Among 12 crystals with the cubic perovskite structure, I looked for a band gap of 3.535 eV to within 0.200 eV, calculating one candidate at a time with HSEsol in VASP. All structures were first relaxed with r2SCAN, and the calculations start from those. Here is the mean atomic mass of each candidate, known in advance:

| candidate | mean atomic mass (u) |
|---|---|
| CaSnO3 | 41.4 |
| KTaO3 | 53.6 |
| CsNbS3 | 64.4 |
| LaAlO3 | 42.8 |
| SrRuO3 | 47.3 |
| CsNbO3 | 54.8 |
| CsSnBr3 | 98.3 |
| PbTiO3 | 60.6 |
| CsNbSe3 | 92.5 |
| SnPbO3 | 74.8 |
| RbMgF3 | 33.4 |
| SrSnO3 | 50.9 |

To pick the next candidate, I leaned on a pattern seen in earlier results for crystals with the cubic perovskite structure: where the mean atomic mass is higher, the band gap is mostly smaller.

1. The search opens with SnPbO3, whose band gap turns out to be 3.048 eV.
2. The value is too low, so the next candidate has a lower mean atomic mass: CsNbS3, at 64.4 u, giving 0.000 eV.
3. With CsNbS3, the value went the wrong way despite the rule of thumb. Clearly the mean atomic mass is not the whole story, and the search continues. Since the value is too low, I chose RbMgF3, with a mean atomic mass of 33.4 u, which is lower. The result is 9.418 eV.
4. A straight line through the last two results puts the target at a mean atomic mass of about 52.8 u. Of the remaining candidates, KTaO3 comes nearest (53.6 u), and it gives 3.427 eV.

This crystal fits the target of 3.535 eV, and I stopped there after four runs.